The aim is to find the pressure at which ZrRu (CsCl type) has a density of 9.718 g/cm³, within 0.050 g/cm³. Method: PET-OMAD-S in UPET. The available settings are 0, 5, 10 and 20 GPa, and no others can be run.

Starting at 0 GPa gives 9.480 g/cm³. The current value is too low. It is known that pressure raises the density. This points to 10 GPa, and the run there gives 9.962 g/cm³.

The last two results, joined by a straight line, hit the target at about 4.9 GPa. A run at 5 GPa, the nearest setting, gives 9.729 g/cm³. Close enough to the target. Search finished after three runs.